Volume per atom as a selection criterion for crystals that contain bromine

This section describes a search among 13 crystals that contain bromine for a volume per atom of 29.341 Å³, with a tolerance of 0.500 Å³. Calculations are performed with PBEsol in VASP, one candidate at a time.

Known values of the mean atomic mass for the candidates are collected in the table below.

```
candidate     structure  mean atomic mass (u)
Cs4LiFeBr8       P4/mmm                 88.12
In6Br3N           Fm-3m                 94.26
Li3BrO            Pm-3m                 23.34
Ca6As3BrCl2        P31m                 51.34
Cs4BrCl3          Im-3m                 89.74
Cs2AgAuBr6       I4/mmm                105.01
Cs2AgSbBr6       P4/mmm                 97.49
K4Sb3Br3             Cm                 76.14
Ag2SeBr6          Fm-3m                 86.02
Cs2NaLaBr5Cl       I4mm                 86.27
Cs2SnBr3Cl3         R3m                 81.18
K2Na2Br2O        I4/mmm                 42.85
Ca3BBr3N2           R32                 44.31
```

The choice of candidates is guided by earlier results for crystals that contain bromine, in which a higher mean atomic mass mostly goes with a larger volume per atom. As the first candidate, Cs4BrCl3 is calculated, and its volume per atom comes out as 34.975 Å³. A lower mean atomic mass is sought in the next candidate because the last result lies above the target. This leads to K4Sb3Br3, with 76.14 u, which gives 35.991 Å³. The calculation of K4Sb3Br3 does not follow the rule of thumb, as the result moved away from the target. Other factors besides the mean atomic mass are thus involved, and the search continues. A lower mean atomic mass is sought in the next candidate because the last result lies above the target. This leads to Ca6As3BrCl2, with 51.34 u, which gives 29.685 Å³. The search ends here, since this crystal reaches the target of 29.341 Å³ within the tolerance after three runs.